At which share of In replaced by Al does the lattice parameter a of In4BP5 (Cm) reach 13.0437 Å, to within 0.0400 Å? We answer this with PBE calculations in VASP. Only the settings 0, 25, 50, 75 and 100 % are available for runs.

Starting at 50 %, we get 12.8221 Å. Too low so far, and with one point the direction is unknown. The run at 75 % gives 12.6801 Å. From the last two runs, a linear estimate places the target at about 11 %. At 0 %, the nearest available setting, we obtain 13.2177 Å. A straight line through the two latest results hits the target at about 24 %. The closest setting is 25 %, with a result of 13.0683 Å. The result lies within the tolerance, and the search is done after four runs.